Among 11 films with (11-20) faces, one with an ionisation energy of 6.20 eV (tolerance 0.07 eV) is sought. Each candidate is calculated separately, PBE0@PBE in GPAW 26.7.0. The crystal structures had been relaxed with LDA before these calculations. Known band gaps of the candidates, from earlier calculations:

```
candidate,crystal structure,film,band gap (eV)
Zn2CdTe3(11-20),P3m1,4.3 Å,3.8
NaNbO3(11-20),R3c,5.4 Å,6.0
SnC(11-20),wurtzite,"7.1 Å, H-capped",4.3
B3SbAsP(11-20),P3m1,6.8 Å,1.6
Mg2ZnCdO4(11-20),P3m1,8.2 Å,3.9
Si3Ge(11-20),P3m1,"9.6 Å, H-capped",2.6
Cs2ICl(11-20),R-3m,10.0 Å,5.4
InAlN2(11-20),P3m1,9.8 Å,2.8
AlGaSbAs(11-20),R3m,8.3 Å,2.0
Mg3ZnO4(11-20),P3m1,4.8 Å,4.8
NaAlSeS(11-20),R3m,9.0 Å,3.6
```

The choice of candidates follows a trend seen earlier for films with (11-20) faces. Those with a larger band gap mostly have a higher ionisation energy.

1. Run 1, AlGaSbAs(11-20): 5.53 eV.
2. Below target. Next is NaAlSeS(11-20), with a larger band gap of 3.6 eV: 5.83 eV.
3. A straight line through the last two results puts the target at a band gap of about 5.6 eV. Nearest remaining: Cs2ICl(11-20) (5.4 eV), which gives 6.21 eV.

This crystal matches the target within the tolerance, which ends the search after three runs.